## Finding the strain along [001] under uniaxial stress that gives InN (rock salt) a target uniaxial stress

Using PBE in VASP, the strain along [001] under uniaxial stress was adjusted from run to run to bring the uniaxial stress of InN (rock salt) to -2.277 GPa, within 0.300 GPa. The available settings are limited to -1.6, -0.8, +0.8 and +1.6 %.

The search begins at -0.8 %, which yields -1.492 GPa.

The current value is too high, and more stretching needs more tensile stress. The search therefore continued with -1.6 %, which produced -3.114 GPa.

No setting meets the target. The results for the neighbouring settings -1.6 % and -0.8 % lie either side of -2.277 GPa, but neither falls within the tolerance. The closer of the two is -0.8 %, at -1.492 GPa, and a straight line between them reaches -2.277 GPa at about -1.19 %.